I looked for a crystal among 13 crystals of space group I4mm with a minimum direct gap of 2.910 eV, within 0.100 eV, calculating the minimum direct gap for one candidate at a time with PBE in GPAW.

For reference, the candidates and their formation energy, known from earlier calculations, are:

| candidate | formation energy (eV/atom) |
|---|---|
| ZrTiPb2O6 | -2.3765 |
| BaCu2PBr | -0.7741 |
| CdSnO2 | -1.1798 |
| BaLaInO4 | -2.4374 |
| Ti2GePbO6 | -2.2538 |
| MgPb2Te2Se | -0.5676 |
| YScInN3 | -1.0470 |
| SrLaInO4 | -2.4634 |
| LuMgScO4 | -2.8767 |
| TiSnPb2O6 | -1.8248 |
| Cs2SnI5Cl | -1.1484 |
| CaTi2PbO6 | -2.6835 |
| Cs2ScInBrCl5 | -1.8767 |

For crystals of space group I4mm, earlier calculations show that the minimum direct gap mostly falls as the formation energy rises: a higher formation energy usually comes with a smaller minimum direct gap. This guided my choice.

The first candidate is BaCu2PBr, whose minimum direct gap comes out as 0.690 eV. Because this is too low, I picked Ti2GePbO6 next, with a lower formation energy (-2.2538 eV/atom). The calculation yields 2.548 eV. Drawing a straight line through the two most recent results gives a formation energy of roughly -2.5421 eV/atom. I therefore calculated SrLaInO4 (-2.4634 eV/atom), the nearest candidate left, and obtained 3.578 eV. A straight line through the last two results puts the target at a formation energy of about -2.3275 eV/atom. Of the remaining candidates, ZrTiPb2O6 comes nearest (-2.3765 eV/atom), and it gives 2.883 eV. The search therefore ends here, with this crystal as the one sought.